Finding the pressure that gives V2CdO6 (Fm-3m) a target density

At which pressure does the density of V2CdO6 (Fm-3m) come to 4.93 g/cm³, within 0.02 g/cm³? Calculations with PBE in VASP answer the question. The data set contains runs at 0, 5, 10, 15 and 20 GPa only.

We start at 15 GPa and obtain 5.27 g/cm³. Because the value is too high and pressure raises the density, the search chooses 5 GPa next. That run returns 5.06 g/cm³. A straight line through the two latest runs hits the target at roughly −1.2 GPa. At 0 GPa, the nearest available setting, the result is 4.93 g/cm³. The result is close enough to the target, and no further run is needed.